The task: find the share of Ge replaced by Sn at which SiGe3O8 (P2/m) has a mean nearest-neighbour distance of 1.94 Å, to within 0.01 Å. We compute with r2SCAN in the unnamed code. Only 0, 33.3, 66.7 and 100 % are available as settings for the runs.

The first run, at 66.7 %, gives 1.88 Å. Since the value is too low and the direction unknown, we add a run at 100 %. It returns 1.94 Å. With this run the target 1.94 Å is met within the tolerance. The search is complete after two runs.